At which shear strain between [001] and [100] does the mean nearest-neighbour distance of Ba3Se2S (Immm) reach 3.1720 Å, within 0.0030 Å? Calculations with PBEsol in Quantum ESPRESSO answer this. Calculations can be done for 0, +1.5, +3 and +4.5 % and for no other setting.

We start at 0 %. The result is 3.2180 Å. The first run at an extreme setting gave a value that was too high. This leaves settings on one side only. We therefore try +3 %. The result is 3.1734 Å. The result lies within the tolerance. No further runs are needed.